Calculations with HSE06@PBE in GPAW are made one candidate at a time to find which of 10 films with (10-10) faces has an ionisation energy of 5.161 eV, within 0.100 eV. All structures were relaxed with PBE before these calculations. The band gap of each candidate is known from earlier calculations and is listed below.

```
candidate             crystal structure    film  band gap (eV)
AlAs(10-10)                    wurtzite   7.0 Å          2.336
NaS(10-10)                        P-62m   4.4 Å          2.254
Na3Sb(10-10)                   P6_3/mmc   4.6 Å          0.851
LuF3(10-10)                       P-3m1   6.7 Å          9.537
MgCd2Se3(10-10)                  P6_3mc   7.5 Å          2.385
GaAs(10-10)                    wurtzite   3.5 Å          2.271
AlSb(10-10)                    wurtzite  15.2 Å          1.542
AlGa2In3As3P3(10-10)               P31m  12.3 Å          1.600
HgTe(10-10)                      P3_221  13.7 Å          1.264
KAlMo2O8(10-10)                   P-3m1   9.7 Å          2.127
```

Earlier results for films with (10-10) faces show that a larger band gap mostly comes with a higher ionisation energy. This trend guides the choice of candidates. For Na3Sb(10-10), the first candidate, the ionisation energy comes out as 3.161 eV. The result is too low. The next candidate, AlAs(10-10), has a larger band gap (2.336 eV) and gives 5.804 eV. The linear estimate from the last two results is a band gap of about 1.975 eV. KAlMo2O8(10-10), with 2.127 eV, is the nearest remaining candidate. Its result is 7.551 eV. The result of KAlMo2O8(10-10) did not follow the working rule and moved away from the target. Other factors besides the band gap are involved, and further candidates are calculated. With the result too high, the search turns to a smaller band gap. HgTe(10-10), with 1.264 eV, gives 5.180 eV. This lies inside the tolerance, which identifies this crystal as the one sought.